Searching crystals that contain arsenic for a wanted maximum zone-centre phonon frequency without LO shift

The task: among 8 crystals that contain arsenic, find a crystal with a maximum zone-centre phonon frequency without LO shift of 355 cm⁻¹, within 20 cm⁻¹. Tblite with GFN1-xTB calculates one candidate after another.

Earlier calculations give the volume per atom of each candidate, as the following table lists.

```
candidate,volume per atom (Å³)
B8AsPN6 (Pmm2),10.13
Al3Ga3As4P2 (Cm),22.41
Al3AsP2 (I-4m2),21.46
B2AsN (R3m),9.73
Al6AsP5 (P3m1),21.45
Ga7SbAs6 (I-4m2),24.78
Al2AsP (I-42d),21.45
Al2GaAs3 (P3m1),22.43
```

Among crystals that contain arsenic, a larger volume per atom mostly goes with a lower maximum zone-centre phonon frequency without LO shift, as earlier results show. The search uses this to choose its candidates.

A first calculation for Al3Ga3As4P2 yields 386 cm⁻¹. The result lies above the target. We therefore turn to Al2GaAs3, whose volume per atom of 22.43 Å³ is larger, and obtain 348 cm⁻¹. So the search ends here, with the crystal it looks for.